At which strain along [0001] under uniaxial stress does GaN (wurtzite) have a mean nearest-neighbour distance of 1.944 Å, within 0.001 Å? Calculations with PBEsol in ABINIT 10.8.3 provide the answer. Runs exist for -3, -2, -1 and 0 % and for no other settings, so the question has to be answered on this grid.

A first calculation at 0 % yields 1.946 Å.

Our current result is too high. We know from physics that stretching a crystal usually moves its atoms apart. This points to −1 % as the next setting, and the calculation gives 1.944 Å.

Since this lies within the tolerance, no further runs are needed. In total the search took two runs.